The task is to find, among 11 crystals that contain selenium, a crystal with a band gap of 1.5 eV within 0.1 eV. We calculate one candidate after another with DD-RSH-CAM, using VASP. We first relax all structures with PBEsol and then carry out the calculations on them. The table below lists the known mean atomic mass of each candidate.

```
candidate   structure  mean atomic mass (u)
ZnIn2Se2S2       Cmm2                 73.87
ZnIn2Se4        P-42m                 87.27
K6SeS2         I4/mmm                 41.96
Na6SeS2        I4/mmm                 31.23
Y2Se3           P-3m1                 82.95
Li6SeS2        I4/mmm                 20.53
Sc2Se3          P-3m1                 65.37
NbAu3Te3Se        R3m                143.20
Li3NbTe3Se        R3m                 71.94
NbAg3Te3Se        R3m                109.79
NbCu3Te3Se        R3m                 93.16
```

The choice follows a trend from earlier results. In crystals that contain selenium, the band gap is mostly smaller when the mean atomic mass is higher.

1. We begin the search with Li3NbTe3Se. Its band gap comes out as 2.9 eV.
2. Because the result is too high, we move to a higher mean atomic mass and choose NbAg3Te3Se (109.79 u). Its result is 1.8 eV.
3. Since the last value is too high, the next candidate is NbAu3Te3Se, with a higher mean atomic mass of 143.20 u. We obtain 1.5 eV.

That is close enough to 1.5 eV, and the search ends with this crystal.